Question: at which uniaxial strain along z does the pressure of Ge (diamond) reach -1.6 GPa, within 0.1 GPa? Calculations with r2SCAN in the unnamed code are used to answer it. Only the following settings can be checked: +0.5, +1, +1.5, +2, +2.5 and +3 %.

At +1.5 %, the starting point, the result is -1.0 GPa.

So far the value is too high, and stretching a crystal lowers the pressure in it. On that basis +3 % is next. Outcome: -1.9 GPa.

On a linear estimate the target lies at about +2.50 %. Running at the nearest available setting, +2.5 %, yields -1.6 GPa.

The result meets the target (-1.6 GPa) within tolerance. Search complete.